The question here is which strain along [001] under uniaxial stress gives TaWTe8 (P422) a volume per atom of 30.791 Å³, to within 0.020 Å³. Calculations with PBE, run in CP2K, are used to answer it. Within this protocol, a run can be made at each of -1.5, -1, -0.5 and 0 %, and at no setting outside this list.

Run 1 is made at 0 %. It gives 30.986 Å³. So far the result is too high. It is known that stretching a crystal usually gives it more volume. The search therefore continues with -1 %, and the calculation returns 30.741 Å³. The target lies between the results at -1 % and 0 %, so the next run is at -0.5 %, between the two. It gives 30.856 Å³. The target of 30.791 Å³ lies between the results for -1 % and -0.5 %, which are neighbouring settings, but neither result is within the tolerance. The closest is -1 %, with 30.741 Å³. A straight line between the two results reaches the target at about -0.78 %.